The question addressed was which of 8 crystals of the Cu3Au type that contain fluorine attains a volume per atom of 15.4 Å³, within 0.4 Å³. The volume per atom was calculated successively for single candidates, using PBE with VASP 6.6.1. Known values of the mean atomic mass for the candidates are listed as follows.

```
candidate	mean atomic mass (u)
In3F	91
Cd3F	89
Pb3F	160
V3F	43
Co3F	49
Ir3F	149
Zn3F	54
Hf3F	139
```

Earlier results for crystals of the Cu3Au type that contain fluorine show that those with a higher mean atomic mass mostly have a larger volume per atom. This is used to guide the choice of candidates.

1. The search was started with V3F. Its volume per atom was found to be 12.9 Å³.
2. Since the last result was too low, a candidate with a higher mean atomic mass was taken. For Co3F (49 u), 11.7 Å³ was obtained.
3. Contrary to the rule of thumb, the result for Co3F departed from the target. The mean atomic mass alone is thus insufficient as a guide, and the search was continued. A result below the target was obtained, so Cd3F was selected, having a higher mean atomic mass of 89 u. The calculation gave 20.8 Å³.
4. Drawing a straight line through the previous two results pointed to a mean atomic mass of about 65 u. Among those left, Zn3F (54 u) was closest. Its result was 15.4 Å³.

This crystal meets the tolerance and is recorded as the result of the search, which required four runs.